The aim of this series is to determine at which pressure the lattice thermal conductivity at 300 K of LiCoO2 (R-3m) reaches 38.13 W/(m K), within 0.50 W/(m K). Calculations with PBEsol in Quantum ESPRESSO are used to answer this. Calculations can be carried out only at the following settings: 0, 1.5, 3 and 6 GPa.

The initial run was made at 1.5 GPa and produced 30.64 W/(m K). This value is too low, and a single run does not show in which direction to proceed. A second run was therefore made at 6 GPa, giving 37.89 W/(m K). The search is therefore complete, having required two runs in total.